The target is a formation energy of 0.58 eV/atom, with a tolerance of 0.08 eV/atom, and the candidates are 11 crystals that contain tungsten. Their formation energy is calculated individually with PBE in Quantum ESPRESSO.

Values of the volume per atom are available for every candidate from prior calculations. They are given in the table.

```
candidate  structure  volume per atom (Å³)
Al10WMo         P312                  15.5
AuW3           Fm-3m                  16.6
NbAgWO6           R3                  13.4
Al2NiW       Heusler                  13.9
TaW4            Fmmm                  16.5
ZrTa4WC6        P3m1                  11.3
WMo4            C2/m                  15.8
TaW4            R-3m                  16.4
TaAl4W          Imma                  15.7
WO3           P4/ncc                  14.1
Cr2WMoN4          Cm                   9.2
```

In earlier results for crystals that contain tungsten, the volume per atom and the formation energy mostly rise together, a larger volume per atom corresponding to a higher formation energy. This trend directs the search.

WMo4 is calculated first and gives 0.00 eV/atom. This is too low, so a crystal with a larger volume per atom is taken next: AuW3, with a volume per atom of 16.6 Å³. It gives 0.55 eV/atom. The crystal thus meets the target of 0.58 eV/atom, and no further candidate is examined.